**Screen of crystals of four elements by effective electron mass**

For 16 crystals of four elements, the question is which one has an effective electron mass of 0.77 mₑ, give or take 0.04 mₑ. The effective electron mass of each candidate is calculated in turn with LDA in CP2K 2026.2.

For each candidate, the band gap is already known from earlier calculations:

```
candidate,structure,band gap (eV)
Al4TeSeS2,Pm,1.5
Y2ScInN4,P2/m,0.6
Al2InB3N6,P31m,3.2
Sc2GaBiO6,Cm,1.9
Zn3CdSe3S,R3m,1.1
Y6ScInN8,C2/m,0.4
ZrTiPb2O6,P4mm,1.6
Y2SnPbO6,R-3,3.1
Sc2AlGaS6,R3,1.4
ZnIn4CdO8,F-43m,1.1
ZnAlInO4,R3m,1.9
Cs2TiAg2S4,P4_2/mcm,1.4
ScAlIn2N4,Pm,1.3
Al4Te2SeS,P3,0.7
GaInCu2O4,P-3m1,0.4
AlAgSeS,I2_12_12_1,1.5
```

Among crystals of four elements, a larger band gap has mostly gone with a larger effective electron mass in earlier results, and the search uses this as a guide.

First in line is Y2ScInN4, with an effective electron mass of 0.25 mₑ.

With the result too low, Sc2GaBiO6 follows, having a larger band gap of 1.9 eV. It gives 1.09 mₑ.

The result exceeds the target. Moving to a smaller band gap, the next candidate is Zn3CdSe3S (1.1 eV), which gives 0.09 mₑ.

By a linear estimate from the last two results, the target corresponds to a band gap of about 1.6 eV. Among those left, ZrTiPb2O6 is nearest with 1.6 eV. It gives 0.77 mₑ.

With this result, the search has found its crystal.